This section searches 11 films that contain selenium for one with an electron affinity of 4.80 eV, within 0.05 eV, calculating one candidate at a time with r2SCAN in VASP. Geometries come from an earlier relaxation with PBEsol.

For each candidate, earlier calculations provide the band gap:

| candidate | crystal structure | film | band gap (eV) |
|---|---|---|---|
| Zn3Cd2SeS4(11-20) | R3m | 5.9 Å | 2.422 |
| Hf2SeO3(001) | – | 10 Å, Se at the surface | 2.573 |
| Sn2SeS(11-20) | R-3m | 4.1 Å | 1.503 |
| MgCdSeS(11-20) | – | 8 Å, Se at the surface | 2.550 |
| Cd5SeS4(100) | Imm2 | 6.2 Å | 2.127 |
| ZnCd4Se2S3(100) | Imm2 | 6.2 Å | 2.191 |
| CdHgSeS(11-20) | R3m | 8.5 Å | 1.350 |
| MgZnSeS(11-20) | R3m | 10.0 Å | 2.883 |
| Cd2HgTe2Se(11-20) | P3m1 | 9.0 Å | 1.472 |
| HgSe(11-20) | wurtzite | 10.9 Å | 0.774 |
| Hf5Se2O8(100) | – | 12 Å, Se at the surface | 0.623 |

For films that contain selenium, earlier results point to a trend: a larger band gap mostly comes with a smaller electron affinity. The choice of candidates follows it.

Starting with Zn3Cd2SeS4(11-20), the calculation gives 3.68 eV. Since the result is too low, the next candidate has a smaller band gap. Hf5Se2O8(100), with 0.623 eV, gives 4.93 eV. Next is HgSe(11-20), with a band gap of 0.774 eV, closest among the remaining candidates to the estimate of 0.810 eV from a straight line through the last two results. It gives 4.79 eV. At 4.79 eV, the value for HgSe(11-20) meets the target of 4.80 eV, found after three runs.